The question is which pressure gives HfO2 (P4_2/nmc) an entropy at 298 K of 19.3 J/(K·mol of atoms), with a tolerance of 0.1 J/(K·mol of atoms). r2SCAN calculations in VASP settle it. Only the settings 0, 2.5, 5 and 7.5 GPa are available for calculation, and no values in between can be run.

A first run at 0 GPa yields 20.2 J/(K·mol of atoms).

The search began at the limit of the available settings, and the result there was too high. With only one direction left open, the next run took 5 GPa and returned 19.3 J/(K·mol of atoms). Since the result is within the tolerance, the search ends.